The question here is what biaxial strain in the (001) plane brings the minimum direct gap of MgTaNbO6 (P-42_1m) to 5.208 eV, within 0.020 eV. Runs with PBE0@PBE in GPAW are used to find it. The geometries were not relaxed with the method used for the values here, but with PBEsol. The settings covered by the runs are -3.6, -2.4, -1.2 and 0 %. No other settings can be checked with this data.

The search starts at 0 %, where the result is 5.070 eV. The first run used a setting at one end of the available range, and its value came out too low. Only settings on one side of it remain, so the next run uses −1.2 %. It gives 5.160 eV.

Drawing a straight line through the last two results puts the target near −1.8 %. The closest setting that can be used is −2.4 %, and it gives 5.280 eV. No available setting gives a result close enough to 5.208 eV. The target lies between the results of two neighbouring settings, −2.4 % and −1.2 %, and neither is within the tolerance. −1.2 % comes closest, with 5.160 eV. On a straight line between the two results, the target falls at about −1.7 %.